I search 12 crystals that contain hydrogen for a volume per atom of 6.5 Å³, within 0.8 Å³, calculating each candidate in turn with PBE in VASP 6.6.1. The table below lists the mean atomic mass of each candidate, which is already known.

```
candidate           mean atomic mass (u)
In8H (I-4m2)                       102.2
PbH6 (Im-3m)                        30.5
Ca3PtH2 (P6_3/mmc)                  52.9
In2H5 (I4/mmm)                      33.5
RhH2 (I4/mmm)                       35.0
Al3Te3H (Pm-3m)                     66.4
Hg2H3F (R-3m)                       70.5
MgPb2H6N (Fm-3m)                    45.9
TaTe2H (I4mm)                      109.3
CuOsH6 (Fm-3m)                      32.5
ZrH6 (Pm-3m)                        13.9
NaH6 (P1)                            4.1
```

Among crystals that contain hydrogen, a higher mean atomic mass has mostly gone with a larger volume per atom in earlier results, and this guides my choice. The first candidate is Ca3PtH2, with a volume per atom of 27.5 Å³. Too high, so I move to a lower mean atomic mass and pick ZrH6 (13.9 u). The result is 5.5 Å³. Too low, so I move to a higher mean atomic mass and pick PbH6 (30.5 u). The result is 7.0 Å³. This is the crystal I was looking for, so the search ends here.